## Search among crystals of space group P4mm for a target longitudinal speed of sound

We searched 10 crystals of space group P4mm for one with a longitudinal speed of sound of 3.532 km/s (within 0.100 km/s). Candidates were calculated one after another with PBE in GPAW. The table below lists the volume per atom of each candidate, taken from earlier calculations.

```
candidate  volume per atom (Å³)
W2Si3Ge                    14.1
PbTiO3                     14.1
K2Ca2SbAs                  36.7
K2Na2PBr                   31.7
Ba2ZrTiO6                  14.3
BaCaTi2O6                  12.9
K2Ca2BiAs                  37.7
WMoSi2Ge2                  14.5
Ba2TiPbO6                  14.9
Rb2Na2PBr                  34.1
```

The choice followed earlier results for crystals of space group P4mm, in which a larger volume per atom was mostly accompanied by a lower longitudinal speed of sound.

First calculated was WMoSi2Ge2, with a longitudinal speed of sound of 6.588 km/s.

The value was above the target. We moved to a larger volume per atom and took K2Ca2BiAs (37.7 Å³), which gave 3.137 km/s.

A straight line through the last two results put the target at a volume per atom of about 35.0 Å³. The nearest remaining candidate was Rb2Na2PBr (34.1 Å³), which gave 2.980 km/s.

Against the rule of thumb, Rb2Na2PBr took the result further from the target. The volume per atom alone did not decide it, and we continued. Since the result was too low, we chose K2Na2PBr, with a smaller volume per atom (31.7 Å³). Its result was 3.475 km/s.

This was the crystal we were looking for, so the search ended after four runs.